Screening crystals that contain phosphorus for a target maximum zone-centre phonon frequency without LO shift

Sought is the one among 12 crystals that contain phosphorus whose maximum zone-centre phonon frequency without LO shift equals 428.0 cm⁻¹ within 10.0 cm⁻¹. Each candidate is calculated in turn with r2SCAN using the unnamed code. Known values of volume per atom, from earlier calculations, are collected in the table below for all candidates.

```
candidate,structure,volume per atom (Å³)
In6Sb2AsP3,P3m1,29.25
GaInAsP,Pmc2_1,24.15
Ga3PN2,Cmc2_1,13.85
KCd4P3,R-3m,24.54
Ga2BP3,Cmc2_1,16.95
Al6Sb3As2P,P3m1,25.64
KMgP,P4/nmm,24.92
In4SbAsP2,I-42m,28.61
GaInSbP,P3m1,27.40
Al4AsP3,Amm2,21.11
Ga7As6P,R3m,22.38
GaIn3Sb2P2,Cmm2,28.67
```

In earlier results for crystals that contain phosphorus, those with a larger volume per atom were mostly the ones with a lower maximum zone-centre phonon frequency without LO shift. This is used to pick the next candidate.

The first candidate is KMgP, with a maximum zone-centre phonon frequency without LO shift of 347.3 cm⁻¹. This is too low, so a crystal with a smaller volume per atom comes next: Ga7As6P, whose volume per atom is 22.38 Å³. It gives 367.0 cm⁻¹. Linear estimate from the last two results: a volume per atom of about 14.52 Å³. Nearest among those left is Ga3PN2 with 13.85 Å³. Its result is 617.6 cm⁻¹. Next is Al4AsP3, with a volume per atom of 21.11 Å³, closest among the remaining candidates to the estimate of 20.30 Å³ from a straight line through the last two results. It gives 430.7 cm⁻¹. The target of 428.0 cm⁻¹ is met within the tolerance by this crystal, and no further candidates are needed.